The mean nearest-neighbour distance of GaAs (zinc blende) is to be brought to 2.451 Å, within 0.002 Å, by choice of the biaxial strain in the (111) plane. Runs at several settings are calculated with MS2 in VASP 6.6.1. Runs may be carried out at -3, -1.5, 0, +1.5 and +3 %, and at no other settings.

The search is started at 0 %, where 2.444 Å results.

Because stretching a crystal usually moves its atoms apart, a value that is too low indicates on which side the next setting should lie. The setting +3 % was taken and yielded 2.457 Å.

The linear estimate from the last two runs is about +1.6 %. At +1.5 %, the closest setting available, 2.450 Å is obtained.

With this, the target of 2.451 Å is met within the tolerance, and the search is ended.